Among 13 crystals that contain gallium, I looked for one with a minimum direct gap of 1.1 eV (within 0.1 eV), calculating candidates one by one with PBE in VASP.

The table below gives the mean nearest-neighbour distance of the candidates, taken from earlier calculations.

```json
[
  {"candidate": "Al5GaN6 (R3)", "mean nearest-neighbour distance (Å)": 1.9059},
  {"candidate": "Al3GaB2P6 (Cm)", "mean nearest-neighbour distance (Å)": 2.1511},
  {"candidate": "YSc3Ga2N6 (Pmm2)", "mean nearest-neighbour distance (Å)": 2.2058},
  {"candidate": "Al3GaIn4S12 (R3)", "mean nearest-neighbour distance (Å)": 2.4436},
  {"candidate": "Ba4TaGaO8 (C2/m)", "mean nearest-neighbour distance (Å)": 2.2301},
  {"candidate": "Ga3In2N5 (R3m)", "mean nearest-neighbour distance (Å)": 2.0000},
  {"candidate": "ScGaN2 (Pmmn)", "mean nearest-neighbour distance (Å)": 2.1542},
  {"candidate": "Al5GaSb6 (P3m1)", "mean nearest-neighbour distance (Å)": 2.6959},
  {"candidate": "Ga2InAsP2 (Imm2)", "mean nearest-neighbour distance (Å)": 2.4499},
  {"candidate": "Al2GaN3 (Cmc2_1)", "mean nearest-neighbour distance (Å)": 1.9111},
  {"candidate": "Ga2Ge2O7 (C2/c)", "mean nearest-neighbour distance (Å)": 1.7787},
  {"candidate": "GaPO4 (C222_1)", "mean nearest-neighbour distance (Å)": 1.5954},
  {"candidate": "ScAl2GaN4 (Cm)", "mean nearest-neighbour distance (Å)": 1.9342}
]
```

Earlier results for crystals that contain gallium show that those with a larger mean nearest-neighbour distance mostly have a smaller minimum direct gap, and this is used to guide the choice of candidates.

The calculation for Ba4TaGaO8, the first candidate, gives 3.3 eV. Since the result is above the target, I chose a crystal with a larger mean nearest-neighbour distance, namely Al5GaSb6 (2.6959 Å), which gave 0.6 eV. Too low, so Ga2InAsP2 was next, as its mean nearest-neighbour distance of 2.4499 Å is smaller. The result was 0.5 eV. The result for Ga2InAsP2 moved away from the target, against the rule of thumb, so the mean nearest-neighbour distance is evidently not all that counts. Since the result is below the target, I chose a crystal with a smaller mean nearest-neighbour distance, namely Al3GaIn4S12 (2.4436 Å), which gave 1.1 eV. With this result, the crystal sought has been found, after four runs.